Which of 12 crystals of space group Im-3m has a bulk modulus of 201.6 GPa, within 8.0 GPa? To answer this, we run PBE calculations in the unnamed plane-wave code, one candidate at a time.

Earlier calculations supply the mean nearest-neighbour distance for all candidates, and I list them here.

```
candidate  mean nearest-neighbour distance (Å)
AlGa3Co4                                2.4885
Li4Mg3Bi                                2.9854
Li4Mg3Hg                                2.9255
W3MoO12                                 1.9109
InSb7                                   3.2852
AlFe3Co4                                2.4682
Al4CoRu3                                2.5752
La4Mg3Zn                                3.3885
InMo7                                   2.7679
Al3GaCo4                                2.4757
Y3ScCu4                                 2.9707
Al3FeCo4                                2.4677
```

Among crystals of space group Im-3m, a larger mean nearest-neighbour distance mostly goes with a lower bulk modulus, according to earlier results. This guides which candidate I pick next.

We start with La4Mg3Zn, whose bulk modulus comes out at 36.2 GPa.

To raise the result, we look for a crystal with a smaller mean nearest-neighbour distance. Al4CoRu3, at 2.5752 Å, gives 196.6 GPa.

That is close enough to 201.6 GPa, and the search ends with this crystal.